Calculations with GFN1-xTB in tblite 0.8.0 are used to determine the strain along [110] under uniaxial stress at which the band gap of BAs (zinc blende) equals 1.008 eV, within a tolerance of 0.010 eV. Only the settings -2.25, -1.5, -0.75 and 0 % can be used in the calculations.

A first calculation is made at 0 %. The result is 1.251 eV. An initial value above the target, obtained at the limit of the range, left settings on only one side to try. Next was -0.75 %: 1.174 eV. A linear estimate from the last two runs places the target near -2.37 %. We therefore run at -2.25 %, the closest setting available, and obtain 1.005 eV. The result falls within the tolerance, and the search stops after three runs.